Goal: find the pressure at which the lattice parameter a of TiCo4Ge (P-6m2) reaches 3.9881 Å, within 0.0050 Å. Calculations with SevenNet-l3i5 in SevenNet. We can compute at 0, 5, 10 and 20 GPa, and at no setting in between.

At 0 GPa the result is 4.0434 Å. As pressure usually shortens the lattice parameters, a value that is too high calls for a step toward 5 GPa. That run gives 4.0120 Å. Drawing a line through the last two results gives about 8.8 GPa. At 10 GPa the result is 3.9857 Å. The target is met within tolerance after three runs. No further runs.

All runs described above are listed below in the order they were made.

```
pressure (GPa)	a (Å)
0	4.0434
5	4.0120
10	3.9857
```